## Identification of a crystal of prescribed band gap among crystals that contain scandium

A band gap of 2.9 eV, within 0.1 eV, was sought among 9 crystals that contain scandium by calculating one candidate at a time with r2SCAN+SOC in the unnamed code. For each candidate, the mean nearest-neighbour distance is known from previous calculations and is shown in the table below.

```json
[
  {"candidate": "Sc3In2N5", "structure": "Immm", "mean nearest-neighbour distance (Å)": 2.25},
  {"candidate": "ScCuSe2", "structure": "I-42d", "mean nearest-neighbour distance (Å)": 2.47},
  {"candidate": "ScCuTe2", "structure": "I-42d", "mean nearest-neighbour distance (Å)": 2.66},
  {"candidate": "ScB3N4", "structure": "P-43m", "mean nearest-neighbour distance (Å)": 1.69},
  {"candidate": "ScGeBiTe4", "structure": "I-4m2", "mean nearest-neighbour distance (Å)": 2.94},
  {"candidate": "YScSb", "structure": "P4/nmm", "mean nearest-neighbour distance (Å)": 3.09},
  {"candidate": "ScBN2", "structure": "R3m", "mean nearest-neighbour distance (Å)": 1.70},
  {"candidate": "ScRuGe2", "structure": "Heusler", "mean nearest-neighbour distance (Å)": 2.74},
  {"candidate": "ScSi2", "structure": "Cmcm", "mean nearest-neighbour distance (Å)": 2.57}
]
```

For crystals that contain scandium, earlier results indicate that the band gap is mostly smaller where the mean nearest-neighbour distance is larger. This was taken into account when the candidates were chosen.

A value of 3.3 eV was obtained for the first candidate, ScB3N4. The target having been exceeded, ScBN2 was chosen for its larger mean nearest-neighbour distance of 1.70 Å. Its calculation gave 2.9 eV. With this, the sought crystal was found after two runs in total.